**Finding the share of C replaced by N that gives HfC (rock salt) the wanted volume per atom**

The task is to find out at which share of C replaced by N the volume per atom of HfC (rock salt) equals 12.25 Å³, within 0.04 Å³, using calculations with PET-OMAD-S in UPET. Only the settings 0, 25, 50, 75 and 100 % can be used for the runs, so we have to pick from this list.

We start at 50 % and get 11.79 Å³. Too low. To see which way the value moves, we need a second run, this time at 0 %. It gives 12.25 Å³. That is close enough to the target of 12.25 Å³, so the search stops here after two runs.